At what biaxial strain in its plane does the electron affinity of GeSnPCl (single layer) come to 4.707 eV, within 0.006 eV? Calculations with rev-vdW-DF2 in CP2K 2026.2 answer this. The available settings are limited to 0, +0.75, +1.5 and +2.25 %.

Starting at +2.25 %, the result is 4.798 eV. The value from the first run, made at one end of the range of settings, is too high. The remaining candidates all lie on one side of it. Taking +1.5 % next, we get 4.710 eV. The result is close enough to the target, so we are done after two runs.